The aim is to find the pressure at which the lattice parameter a of TaNbO4 (Cmmm) reaches 6.933 Å, within 0.005 Å. Calculations with PBE in GPAW are used to answer this. The choice is limited to 0, 4, 8 and 12 GPa, because runs were possible only at these settings.

Starting at 0 GPa gives a value of 7.029 Å. Up to this point the value was too high. It is known that pressure usually shortens the lattice parameters, so the search moved to 4 GPa and obtained 6.993 Å. A linear estimate based on the last two runs points to about 10.7 GPa. We therefore run at 12 GPa, the closest available setting, and obtain 6.930 Å. The difference from the target is within the tolerance, and the search was complete after three runs.